Calculations with PBE in VASP are run on 11 crystals of space group Amm2 that contain germanium in turn. The aim is a net spin moment per atom of 1.55 μB. The tolerance is 0.06 μB.

The table below gives the known volume per atom of each candidate. The values are taken from earlier calculations.

```
candidate      volume per atom (Å³)
Mn3Ni3Ge2                      12.0
Zr2ZnNi2Ge                     15.4
Mn5Si2Ge                       12.8
Ca5Co17Si2Ge6                  15.1
Ca3Sc2Mn17Ge8                  15.6
Ti3MnNi2Ge3                    14.1
Sr5Ni17Ge8                     16.0
Zr3CoPd2Ge3                    16.8
Fe5NiGeSn                      12.9
Sc3CoRu2Ge3                    16.1
Ca5Ni17Ge8                     15.2
```

Earlier results for crystals of space group Amm2 that contain germanium show that those with a larger volume per atom mostly have a smaller net spin moment per atom. This guides the choice of candidates.

The search begins with Fe5NiGeSn, which gives a net spin moment per atom of 1.45 μB. The result lies below the target. The search moves to a smaller volume per atom. The next candidate is Mn5Si2Ge, with 12.8 Å³. It yields 1.51 μB. The sought crystal has been found. No further candidates are checked.